Step by step: choosing the pressure for a wanted product of resistivity and mean free path in TaNi2 (I4/mmm)

For TaNi2 (I4/mmm), we looked for the pressure at which the product of resistivity and mean free path was 13.08 ×10⁻¹⁶ Ω m², give or take 0.02 ×10⁻¹⁶ Ω m². We ran PBE in Quantum ESPRESSO at one setting after another. We could only run calculations at 0, 3, 6 and 9 GPa, so we limited the search to these settings.

Our first run was at 0 GPa. It gave 13.40 ×10⁻¹⁶ Ω m². We had started at one end of the range, and the result there was already too high. Because no setting lay further out on that side, the search could only continue in the other direction. The next run used 3 GPa and returned 13.23 ×10⁻¹⁶ Ω m². Using a linear estimate from the last two runs, we expected the target at about 5.6 GPa. The run at 6 GPa, the nearest available setting, gave 13.09 ×10⁻¹⁶ Ω m². This met the target of 13.08 ×10⁻¹⁶ Ω m² within the tolerance, so we stopped.